Matching a wanted band gap within crystals that contain aluminium

The task is to find, among 13 crystals that contain aluminium, one with a band gap of 2.815 eV (within 0.100 eV). Candidates are calculated one by one using PW91 in FLEUR. The crystal structures were relaxed beforehand with PBE. The candidates and their known mean atomic mass are as follows.

\begin{tabular}{lrr}
\hline
candidate & structure & mean atomic mass (u) \\
\hline
Sr2AlSbO6 & Fm-3m & 42 \\
Al2AsP & P3m1 & 40 \\
Zr3Hf3Al6C10 & P3m1 & 50 \\
Y2Sc4AlInN8 & P-1 & 38 \\
Al2SbP & P-4m2 & 52 \\
AlInO3 & Imma & 38 \\
MnAl2Ni & P4/mmm & 42 \\
AlCoNiPt & P4mm & 85 \\
LaYAl2O6 & P4/mmm & 38 \\
Y2ScAlO6 & R-3 & 35 \\
AlGa2Sb3 & P6\_3mc & 89 \\
InAlN2 & I-42d & 42 \\
GaAlN2 & Pmn2\_1 & 31 \\
\hline
\end{tabular}

Earlier results for crystals that contain aluminium show that those with a higher mean atomic mass mostly have a smaller band gap. We use this to choose the next candidate.

The search opens with AlGa2Sb3, whose band gap is 0.000 eV. The value falls short, so we pick Al2SbP, with a lower mean atomic mass of 52 u. Its result is 0.654 eV. The result is too low. We move to GaAlN2, whose mean atomic mass is lower at 31 u, and get 2.747 eV. That matches 2.815 eV within the tolerance, so this is our crystal.